We want to know the biaxial strain in the (0001) plane for which the mean nearest-neighbour distance of LiOsO3 (R-3c) comes to 1.939 Å within 0.005 Å. Calculations with PET-OMAD-S, carried out in UPET, will tell us. Keep in mind that runs are available only at -3, -1.5, 0, +1.5 and +3 %, so the answer has to be one of these values.

As a starting point we take 0 %, and the result is 1.911 Å.
Since the value is too low and stretching a crystal usually moves its atoms apart, there is no need to test settings on the other side. The next run, at +3 %, produces 1.954 Å.
A linear estimate from the last two runs puts the target at roughly +2.0 %. The nearest setting available is +1.5 %, which gives 1.941 Å.
This result is within the tolerance, which completes the search.

Taken together, the calculations above make up the following list of runs, given in chronological order.

```
strain (%)  mean nearest-neighbour distance (Å)
0                                         1.911
3                                         1.954
1.5                                       1.941
```